**Search among crystals of space group P-6m2 that contain nitrogen by Young's modulus**

A Young's modulus of 380.50 GPa, within 10.00 GPa, is the target for a search among 13 crystals of space group P-6m2 that contain nitrogen. Each candidate is calculated in turn with r2SCAN in the unnamed code. The formation energy of each candidate is known from earlier calculations and is listed below.

| candidate | formation energy (eV/atom) |
|---|---|
| TiNb2N3 | -1.421 |
| Sc5GaN6 | -1.759 |
| Nb3MoN4 | -1.029 |
| NbW2CN2 | -0.656 |
| Zr3HfN4 | -1.895 |
| TaNbN2 | -1.337 |
| ZrTaNb2N4 | -1.421 |
| HfTi2NbN4 | -1.678 |
| VMo3N4 | -0.651 |
| Zr2HfNbN4 | -1.720 |
| Zr3MoN4 | -1.412 |
| Zr2TiNbN4 | -1.688 |
| Ta2VN3 | -1.292 |

For crystals of space group P-6m2 that contain nitrogen, earlier results indicate that the Young's modulus is mostly higher where the formation energy is higher. Candidates are chosen accordingly.

The search starts with HfTi2NbN4, which gives 405.90 GPa. With the result too high, Sc5GaN6 is calculated next, as its formation energy of -1.759 eV/atom is lower. The value obtained is 194.17 GPa. A straight line through the last two results puts the target at a formation energy of about -1.688 eV/atom. Of the remaining candidates, Zr2TiNbN4 comes nearest (-1.688 eV/atom) and gives 377.99 GPa. The crystal sought is thereby found, and no further candidates are examined.